# The effective hole mass of crystals that contain magnesium compared with a target value

A crystal with an effective hole mass of 0.40 mₑ, to within 0.02 mₑ, is to be found among 11 crystals that contain magnesium. Each candidate is calculated in turn with PBE in VASP.

The minimum direct gap of each candidate, known from earlier calculations, is listed in the following table.

| candidate | structure | minimum direct gap (eV) |
|---|---|---|
| MgZnCd2Se2S2 | Fmm2 | 1.26 |
| Mg2Zn4Se5S | P3m1 | 1.47 |
| Mg4TiN4 | P-43m | 2.62 |
| Mg2Cd3Hg3S8 | P222 | 0.88 |
| CaMg2N2 | P-3m1 | 2.01 |
| MgZn5Te6 | Cm | 1.15 |
| Mg3Zn3N4 | P2/m | 0.91 |
| Mg4Cu4AsP3 | P-43m | 0.52 |
| MgPbS2 | P3m1 | 1.78 |
| MgTe | zinc blende | 2.32 |
| Mg3ZnSe4 | Cm | 2.01 |

Among crystals that contain magnesium, a larger minimum direct gap has mostly been found together with a larger effective hole mass in earlier results, and the selection was guided accordingly.

The calculation for the first candidate, MgZnCd2Se2S2, yields 0.33 mₑ. The last value lies below the target. Moving to a larger minimum direct gap, Mg2Zn4Se5S (1.47 eV) is calculated, and 0.39 mₑ is obtained. The target of 0.40 mₑ is matched within the tolerance by this crystal, and the search was closed after two runs.